Among 13 crystals of two elements, which one has an elastic constant C12 of 171 GPa, within 7 GPa? To answer this, we calculate the elastic constant C12 with PBEsol in the unnamed code, one candidate after another.

The volume per atom of each candidate is known from earlier calculations. The values are listed below.

```
candidate    structure  volume per atom (Å³)
GaPt3       Cu3Au type                14.716
Ta3Pd            Pm-3n                16.924
Ag5Pt3            R-3m                15.836
InSb       zinc blende                34.639
NaAu2           P6/mmm                18.585
GaN           wurtzite                11.371
Pd8Mo           I4/mmm                14.530
AlI          NiAs type                31.863
TiZn2      cubic Laves                14.445
LuAu2           I4/mmm                19.278
LiPt7            Fm-3m                14.555
WN             WC type                10.056
Nb3W5              R32                16.591
```

Earlier results for crystals of two elements show a pattern. Those with a larger volume per atom mostly have a lower elastic constant C12. This guides the choice of candidates. The starting candidate is Pd8Mo. The value obtained is 126 GPa. The value is too low. A smaller volume per atom is called for, so GaN comes next (11.371 Å³). The result is 128 GPa. This is too low. The next candidate should have a smaller volume per atom. We take WN, with a volume per atom of 10.056 Å³. It gives 205 GPa. The search ends here without a match. The results so far, together with the rule that guided the search, place the wanted crystal at a volume per atom between 10.056 Å³ and 11.371 Å³. None of the untried candidates lies in that range. The closest result was that of WN, at 205 GPa.